The task is to find the pressure at which BaTiO3 (Amm2) has a lattice parameter b of 5.649 Å, within 0.009 Å, using PBE calculations in VASP 6.6.1. The search is confined to 0, 3, 6 and 9 GPa, as these are the only settings at which runs can be made.

Starting at 0 GPa, the calculation gives 5.808 Å. The result so far is too high, and physics points the way: pressure usually shortens the lattice parameters. Moving accordingly to 6 GPa gives 5.677 Å. Closer, but not close enough. Pushing on to 9 GPa gives 5.631 Å. The search ends without a match. The settings 6 GPa and 9 GPa are neighbours, and the target of 5.649 Å lies between their results, yet neither comes within the tolerance. The closer of the two is 9 GPa, with 5.631 Å, and a straight line between the two results reaches the target at about 7.8 GPa.

The table that follows gathers every run in this search, from first to last.

| pressure (GPa) | b (Å) |
|---|---|
| 0 | 5.808 |
| 6 | 5.677 |
| 9 | 5.631 |